So, for Al2PN (R3m), we're looking for the strain along [1-100] under uniaxial stress where the volume per atom comes out at 14.930 Å³, within 0.006 Å³. Each run is a PET-OMAD-S calculation in UPET. The runs available to us cover -0.5, 0, +0.5 and +1 %, and nothing in between.

At 0 %, the first calculation comes out at 14.942 Å³. With the value too high, and given that stretching a crystal usually gives it more volume, the next setting to try is -0.5 %. It gives 14.911 Å³. Between -0.5 % and 0 % the result crosses 14.930 Å³, but those are neighbouring settings and neither lands within the tolerance. We stop here. The best we have is 0 %, giving 14.942 Å³, and a linear estimate puts the crossing at about -0.19 %.